## The share of Ge replaced by Hf required for a target formation energy in Si3Ge3N8 (Imm2)

To locate the share of Ge replaced by Hf that brings the formation energy of Si3Ge3N8 (Imm2) to -0.49 eV/atom (tolerance 0.03 eV/atom), we carried out a series of PET-OMat-S calculations with UPET 0.3.1. Calculations are available only at the following settings: 0, 33.3, 66.7 and 100 %.

The search started at 33.3 % with a result of -0.62 eV/atom. The value falls short of the target. To establish the direction of change, a second calculation was performed at 0 %, yielding -0.47 eV/atom. The result is within the tolerance, so no further runs were required.